### Search for a target density among crystals of three elements

Calculations with PBE in VASP were used to find which of 15 crystals of three elements has a density of 3.3 g/cm³, within 0.2 g/cm³. We calculated one candidate at a time. The table below gives the known mean atomic mass for each candidate.

```
candidate  structure  mean atomic mass (u)
AlGa2N3           Cc                    35
Sc2ZnO4       spinel                    31
LiGaAg2      Heusler                    73
K3PS4          I-42m                    35
VCoN2           R-3m                    34
AgS3N            R3c                    44
TaNbTe8         P422                   129
MnAg2Sn      Heusler                    97
BaZnSe2         P3m1                    90
CaGaSi3         Fmm2                    39
TiVGe2          Cmmm                    61
BaSbBr          Fmmm                   113
In3SbP2         P3m1                    88
FeSO4           Cmcm                    25
ZrTaC           P3m1                    95
```

Earlier results for crystals of three elements show that those with a higher mean atomic mass mostly have a higher density. This trend guides the choice of candidates. K3PS4 was calculated first and gave a density of 1.7 g/cm³. With the result below the target, we turned to TiVGe2, whose mean atomic mass of 61 u is higher. It yielded 6.6 g/cm³. The last two results define a straight line that reaches the target at a mean atomic mass of about 43 u. The nearest remaining candidate, AgS3N with 44 u, gave 3.8 g/cm³. A linear estimate from the last two results places the target near a mean atomic mass of 41 u. The closest remaining candidate is CaGaSi3 (39 u), which gave 3.3 g/cm³. It is therefore the crystal that was looked for. The search required four runs.